## Target band gap for ZrHfO4 (P-4m2): search over biaxial strain in the (001) plane

For ZrHfO4 (P-4m2), the biaxial strain in the (001) plane giving a band gap of 6.153 eV within 0.020 eV is located by calculations with HSE06@PBE in GPAW 26.7.0. The geometries used here had been relaxed with PBEsol. Runs can be performed at -1.6, -0.8, 0, +0.8 and +1.6 %, and at no other setting.

A first calculation at -1.6 % gives 6.347 eV. The first run used the extreme setting at one end of the available range, and its value was already too high. Only settings on one side of it could therefore bring the value down, and the next run used -0.8 %, which gave 6.339 eV.

Moving further in the same direction, the next run at 0 % gives 6.295 eV, since the last step was not sufficient. The last change moved toward the target but fell short, so the next run is at +0.8 %, further in the same direction. It gives 6.155 eV. This meets the target within the tolerance. In total, four runs were needed.